The target is a lattice parameter a of 3.138 Å for ZrHfN2 (P-6m2), within 0.006 Å. The setting to vary is the share of N replaced by C. Each run uses PBEsol in VASP. We can run the calculation at 0, 16.7, 66.7, 83.3 and 100 % only.

The first run is at 66.7 %. It gives 3.221 Å. This is too high. One run does not show which way to go. So a second run is made at 100 %. It gives 3.338 Å.

The last step went the wrong way. The next run is at 16.7 %, on the other side. It gives 3.156 Å. The last step went the right way, but not far enough. The next run is at 0 %, further on. It gives 3.141 Å. Result: 0 % gives 3.141 Å. This is close enough to 3.138 Å. In total, four runs were made.